# Share of Al replaced by In as a control on the volume per atom of AlN (rock salt)

At which share of Al replaced by In does the volume per atom of AlN (rock salt) come to 8.319 Å³, within 0.200 Å³? Calculations with PBE in VASP are used to answer this. Only the settings 0, 25, 50, 75 and 100 % were available for the runs.

At 50 %, the first run yields 11.022 Å³. The result lies above the target. To find out which way to move, the next run is made at 25 %, which gives 9.829 Å³. That step was in the right direction yet too small. Going further, to 0 %, gives 8.416 Å³. Here the target of 8.319 Å³ is met within the tolerance, after three runs in total.

In the table below, the runs described so far are listed in the order in which they were carried out.

```
share replaced (%)  volume per atom (Å³)
50                                11.022
25                                 9.829
0                                  8.416
```